Search over thickness of a film with (001) faces for a chosen electron affinity of KCl (rock salt)

We want the thickness of a film with (001) faces at which KCl (rock salt) has an electron affinity of 0.64 eV, to within 0.01 eV. To find it we run PBE0@PBE in GPAW 26.7.0 at several settings. We did not relax the structures again here. They come from an earlier relaxation with PBEsol. The setup allows runs at 6.2, 9.4, 12.5 and 15.6 Å and at nothing in between.

Starting point: 15.6 Å, which gives 0.61 eV. With the first run at an end of the range and its value too low, there is just one side left to search. Next in line is 12.5 Å, giving 0.63 eV. That is within the tolerance, so the search ends here.